Exercise: tuning the density of LuAlO3 (R3c) through the share of Lu replaced by In

Exercise: find the share of Lu replaced by In for which the density of LuAlO3 (R3c) equals 7.548 g/cm³ to within 0.100 g/cm³. We use SevenNet-l3i5, as implemented in SevenNet. The allowed settings are 0, 25, 50, 75 and 100 %, and no others.

Start with a run at 100 %. This gives 5.969 g/cm³. A first result below the target at the outermost setting leaves only one direction open. The search therefore turns to 50 % and finds 6.982 g/cm³. The linear estimate is 22 %. Of the available settings, 25 % is nearest. It yields 7.511 g/cm³. This lies within the tolerance, so we are done.